# Target volume per atom in crystals of space group Cm

Using PBE in VASP 6.6.1, the volume per atom is calculated for candidates from 12 crystals of space group Cm in turn until one lies within 0.70 Å³ of 14.46 Å³. Known values of mean atomic mass for all candidates are listed here.

| candidate | mean atomic mass (u) |
|---|---|
| Er4MnS7 | 79.03 |
| Al2B2PN3 | 18.57 |
| Zr2Si2SO7 | 31.89 |
| YAl2In2N5 | 44.25 |
| AlGaIn4As3P3 | 72.81 |
| Sc4AlInSb6 | 87.68 |
| SiGeSn2 | 84.53 |
| Mg4ZnCd3Se3S5 | 56.07 |
| Al2GaIn9As12 | 85.67 |
| Sc2HfGeO7 | 41.18 |
| HfTi2Si3C6 | 35.88 |
| Ga4P3N | 48.23 |

The choice is guided by earlier results for crystals of space group Cm: a larger volume per atom is mostly found where the mean atomic mass is higher.

Starting with Al2B2PN3, the result is 9.94 Å³. The value falls short of the target, so the search moves to a higher mean atomic mass. Zr2Si2SO7, at 31.89 u, gives 12.73 Å³. On a linear estimate, the target corresponds to a mean atomic mass of about 40.15 u. Among the candidates not yet tried, Sc2HfGeO7 is closest with 41.18 u. Its result is 13.86 Å³. With this result the target of 14.46 Å³ is met, and the search stops after three runs.